The aim is to find, among 16 crystals that contain aluminium, one whose band gap is 0.4 eV within 0.1 eV. Candidates are done one at a time, with PW91 in GPAW. Before these calculations, all crystal structures had been relaxed with PBE.

Known beforehand is the mean atomic mass of every candidate:

```
candidate                 mean atomic mass (u)
Al2NiCu (P4/mmm)                          44.1
AlGaSbP (P3m1)                            62.4
Al3GaIn2N6 (P1)                           38.7
AlAgTe2 (I-42d)                           97.5
Al3Sb2As (P3m1)                           66.6
LaTiAlSnO6 (F-43m)                        42.8
AlAgS2 (I-42d)                            49.7
AlFeSbN (P3m1)                            54.6
AlGaSbAs (P3m1)                           73.3
YAlO3 (cubic perovskite)                  32.8
NbAl8CuRh2 (Cmmm)                         48.2
AlGaInN3 (Cm)                             42.3
AlGaIn2S6 (R3)                            51.9
ScAl2GaN4 (Cm)                            28.1
Al4AuPd (R-3m)                            68.6
AlGa4InSb6 (Cm)                           95.9
```

For crystals that contain aluminium, earlier results link mean atomic mass and band gap. A higher mean atomic mass usually comes with a smaller band gap. The next candidate is chosen on this basis.

The first calculation, for ScAl2GaN4, gives 3.0 eV. The value is too high. So the next pick is AlGaSbAs, whose mean atomic mass is higher, at 73.3 u. It gives 0.0 eV. A straight line through the last two results puts the target at a mean atomic mass of about 67.3 u. Of the candidates left, Al3Sb2As is closest, at 66.6 u. It gives 0.4 eV. This is the crystal sought. The search took three runs.